# Selecting a crystal by minimum direct gap from a set of crystals that contain cadmium

Using LDA calculations in SIESTA, one crystal at a time, we look among 12 crystals that contain cadmium for a minimum direct gap of 1.4 eV, within 0.1 eV. The calculations were done on structures relaxed beforehand with a separate method, PBEsol. Before any calculation, the mean atomic mass of all candidates is known. It is listed below.

```
candidate,mean atomic mass (u)
Cd7HgS8 (Cm),77.7
CdPb2SeS2 (P-3m1),111.7
Mg4CdO5 (I-4m2),29.0
Mg2CdO3 (P-3m1),34.8
MgCd3Te4 (R3m),109.0
CdS (P6_3mc),72.2
Zn5CdO6 (Cm),44.6
Al2CdTe4 (I-4),96.7
MgCdF4 (Cmmm),35.5
Al2CdS4 (spinel),42.1
ZnCd2HgS4 (Cm),77.4
ZnCdSe2 (P3m1),83.9
```

Earlier results for crystals that contain cadmium show that mean atomic mass and minimum direct gap mostly move in opposite directions, so that a higher mean atomic mass tends to go with a smaller value of minimum direct gap. We use this to guide the choice among the candidates.

Beginning with MgCdF4, we find 4.2 eV.

We are above the target and therefore move to a higher mean atomic mass. For MgCd3Te4, at 109.0 u, we find 0.9 eV.

From a linear estimate through the last two results, the target should lie at a mean atomic mass near 97.9 u. Of the candidates still open, Al2CdTe4 at 96.7 u is nearest. It gives 1.7 eV.

Having completed three runs, we can state the outcome of the exercise. The rule of the search, read against the results obtained, requires a mean atomic mass between 96.7 u and 109.0 u if the crystal is to reach 1.4 eV. Since none of the remaining candidates has a mean atomic mass in that range, the search stops here without a match, the nearest result being 1.7 eV for Al2CdTe4.